Which biaxial strain in the (0001) plane brings the mean nearest-neighbour distance of ZrMoN2 (P-6m2) to 2.109 Å, within 0.002 Å? Calculations with PET-OMAD-S, done in UPET, settle this. Only the settings -0.5, 0, +0.5 and +1 % can be computed.

The first run, at 0 %, gives 2.098 Å. The value is too low. We know that stretching a crystal usually moves its atoms apart. So we move to +0.5 %. The result is 2.108 Å. The result is close enough to the target. No further run is needed.